Which of 13 crystals that contain antimony has a formation energy of -1.254 eV/atom, within 0.060 eV/atom? To answer this, the formation energy is calculated for one candidate at a time with SevenNet-l3i5 in SevenNet.

Each candidate is listed below together with its mean atomic mass, which is already known.

```
candidate	structure	mean atomic mass (u)
Al3GaSb2P2	R3m	57.0
La5Sb3	P6_3/mcm	132.5
Cd2Si2SbAs3	C2	78.4
K2AgSb	Cmcm	77.0
KNa2SbS4	I-42m	41.9
Al2In2Sb3As	Pmm2	90.5
Ba2GaSbO6	P4/mmm	56.2
AlGa3Sb3P	P3m1	79.1
NaNbSb2O6	P4mm	45.5
PbSbO3	cubic perovskite	75.4
NaSb3H2O9	P-1	35.6
Sr2NiCuSb2	P-6m2	90.2
Al5SbAs3P	R3m	51.2
```

Earlier results for crystals that contain antimony show that those with a higher mean atomic mass mostly have a higher formation energy. This trend, which holds for crystals that contain antimony, guides the choice of candidates. For Al5SbAs3P, the first candidate, the formation energy comes out at -0.436 eV/atom. Too high, so the search moves to a lower mean atomic mass. NaSb3H2O9, at 35.6 u, yields -1.239 eV/atom. Being within the tolerance, this crystal satisfies the search, and no further candidates are examined.